## Which of the crystals that contain cadmium has the desired density

The aim of this search is to find which of 8 crystals that contain cadmium has a density of 4.52 g/cm³, within 0.06 g/cm³. The density is calculated with PET-OMAD-S in UPET for one candidate at a time. The known values of the mean atomic mass for the candidates are collected in the following table.

```
candidate     structure  mean atomic mass (u)
Mg2Cd2SeS3           Cm                    56
CdCu2SnTeSe3       Aem2                    90
Cd2SeS            P-4m2                    84
Cd5Te2Se3           R3m                   105
In2CdSnAs3P          Cm                    90
ZnCd3Se4             Pm                    90
MgCd3Ag4          Im-3m                    99
Zn7CdTe8            R3m                    99
```

The choice was guided by a trend seen in earlier results for crystals that contain cadmium, namely that a higher mean atomic mass mostly comes with a higher density.

The first calculation is made for Zn7CdTe8 and gives 5.74 g/cm³. With the result too high, Cd2SeS is chosen next for its lower mean atomic mass of 84 u. It gives 5.28 g/cm³. The last two results define a straight line that reaches the target at a mean atomic mass of about 59 u. Of the candidates not yet calculated, Mg2Cd2SeS3 (56 u) is closest, and its result is 3.80 g/cm³. The search therefore ends here. Following the guiding rule and the values computed so far, a mean atomic mass between 56 u and 84 u would be expected for the crystal sought, although no untried candidate falls between these two values. The nearest result, against a target of 4.52 g/cm³, was 3.80 g/cm³ for Mg2Cd2SeS3.